Which of the films that contain magnesium has the wanted surface energy

Using SevenNet-0 in SevenNet, we calculate the surface energy of 11 films that contain magnesium one by one until we find a surface energy of 0.707 J/m² within 0.050 J/m². From earlier calculations we have the following values of mean nearest-neighbour distance for the candidates.

```
candidate           crystal structure    film  mean nearest-neighbour distance (Å)
MgB2(11-20)                    P6/mmm  10.6 Å                               1.9572
MgMnGe(001)                    P4/nmm  19.3 Å                               2.5852
MgCdSeS(11-20)                   P3m1   4.2 Å                               2.4526
Mg5ZnO6(010)                     Cmmm  12.7 Å                               2.1168
MgZnO2(001)                  I4_1/amd   8.6 Å                               2.1181
MgZn4O5(100)                     C2/m   4.3 Å                               1.9039
MgAl(10-10)                      R-3m   7.0 Å                               2.8487
MgSnAs2(110)                    I-42d   6.5 Å                               2.6118
Mg4CdO5(010)                     Immm   6.6 Å                               2.1435
MgCd3Te2Se2(11-20)               P3m1   6.8 Å                               2.6720
MgZn2O3(010)                     Imm2  19.4 Å                               1.9738
```

In earlier work on films that contain magnesium, crystals with a larger mean nearest-neighbour distance mostly had a lower surface energy. We rely on this trend, within films that contain magnesium, to pick the next candidate.

We start with MgAl(10-10) and obtain 0.587 J/m². With the value too low, the next choice is MgCd3Te2Se2(11-20), which has a smaller mean nearest-neighbour distance of 2.6720 Å and gives 0.214 J/m². The value for MgCd3Te2Se2(11-20) departs from the target, contrary to the guide. The mean nearest-neighbour distance is evidently not the only thing that matters, so we keep searching. As the value falls short of the target, the next candidate is chosen with a smaller mean nearest-neighbour distance. This is MgCdSeS(11-20) (2.4526 Å), which yields 0.307 J/m². As the value falls short of the target, the next candidate is chosen with a smaller mean nearest-neighbour distance. This is Mg4CdO5(010) (2.1435 Å), which yields 0.702 J/m². We have found the crystal we were looking for, after four runs.